### Search over biaxial strain in the (001) plane for a target density of Ba2ZrTiO6 (Pmm2)

We look for the biaxial strain in the (001) plane that brings the density of Ba2ZrTiO6 (Pmm2) to 5.979 g/cm³, to within 0.005 g/cm³, with PBE calculations run in VASP. No setting other than -2.25, -1.5, -0.75 and 0 % can be run.

At 0 %, the first result is 5.888 g/cm³. So far the result is too low, and stretching a crystal usually lowers its density. The search therefore moves to -1.5 % and obtains 5.979 g/cm³. That meets the target 5.979 g/cm³ within the tolerance. Search complete after two runs.